For AlGa6As4N3 (R3m), the biaxial strain in the (0001) plane is varied until the density is within 0.010 g/cm³ of 5.147 g/cm³. The runs use PBE+D3(BJ) in CP2K 2026.2. The available settings are limited to -1, 0, +1 and +2 %.

The initial run is at -1 %. It gives 5.300 g/cm³. The last result is too high. Given that stretching a crystal usually lowers its density, the search moves to 0 %. This setting yields 5.222 g/cm³. A linear estimate based on the last two runs gives roughly +1.0 %. The next run uses +1 %, nearest to that, and yields 5.145 g/cm³. This is within the tolerance, and the search ends here.